## Matching a wanted maximum atomic spin moment within crystals that contain iridium

This section looks for a maximum atomic spin moment of 0.73 μB, within 0.06 μB, among 9 crystals that contain iridium. We compute the maximum atomic spin moment of each candidate separately, with LDA in Quantum ESPRESSO 7.5. The crystal structures had been relaxed with PBEsol before these calculations.

Earlier calculations give the density of states near the Fermi level of each candidate. The table lists these values.

```
candidate            DOS within 0.2 eV of the Fermi level (states/eV per atom)
CoIr (R-3m)                                                              1.382
CdCoIrSi (P4mm)                                                          0.540
Co2Ir (CdI2 type)                                                        1.286
CoNi2Ir3Si3 (I-4m2)                                                      1.076
Co2NiPt4Ir (P4/mmm)                                                      1.565
CoIrMo2 (P3m1)                                                           0.978
Al4Co2NiIr (P4/mmm)                                                      0.575
Fe3NiPtIr (P4mm)                                                         1.226
Co3Ir (P4/mmm)                                                           1.382
```

Earlier work on crystals that contain iridium shows a trend. A higher density of states near the Fermi level mostly comes with a larger maximum atomic spin moment. The next candidate is chosen with this in mind.

The first candidate is CdCoIrSi. Its maximum atomic spin moment comes out at 0.00 μB.

This lies below the target. We therefore try CoNi2Ir3Si3, whose density of states near the Fermi level is higher, at 1.076 states/eV per atom. Its result is 0.77 μB.

This meets the target of 0.73 μB, so the search ends here.